# Determination of the thickness of a film with (11-20) faces at which ZrHf (WC type) attains a prescribed mean nearest-neighbour distance

The thickness of a film with (11-20) faces at which the mean nearest-neighbour distance of ZrHf (WC type) attains 2.97 Å, to within 0.01 Å, is to be determined. For this purpose, calculations are carried out with PBE using Quantum ESPRESSO. The settings open to calculation are restricted to 4.8, 6.4, 8 and 9.7 Å.

A value of 3.05 Å results from the first run, at 9.7 Å. A value that is too high was obtained in the first run, which used the end point of the range of settings. The remaining settings all lie on one side of it, and 8 Å is taken next. It gives 3.03 Å. The direction of the last step was correct, but its size was too small. At 4.8 Å, further along, 2.97 Å is obtained. This is within the tolerance, and the search ends.

For reference, the runs are summarised below in the sequence in which they were made.

```
thickness (Å)  mean nearest-neighbour distance (Å)
9.7                                           3.05
8                                             3.03
4.8                                           2.97
```